The question addressed here is at which biaxial strain in the (0001) plane the mean nearest-neighbour distance of NbSiC2 (P3m1) reaches 1.956 Å, within 0.001 Å, and calculations with Quantum ESPRESSO at the PBEsol level are used to answer it. In practice this question can only be addressed at -1, 0, +1 and +2 %, since these are the only settings at which runs are possible.

The opening run is made at +1 % and returns 1.962 Å. The result so far was too high, and since stretching a crystal usually moves its atoms apart, the next run used -1 %, which gave 1.954 Å.

The target lies between the results at -1 % and +1 %, so the next run is made at 0 %, in between, and gives 1.959 Å. The target of 1.956 Å falls between the results for -1 % and 0 %, two neighbouring settings, and since neither is within the tolerance, the search concluded without a match. The closest result is that of -1 %, at 1.954 Å, while a straight line between the two points meets the target at about -0.6 %.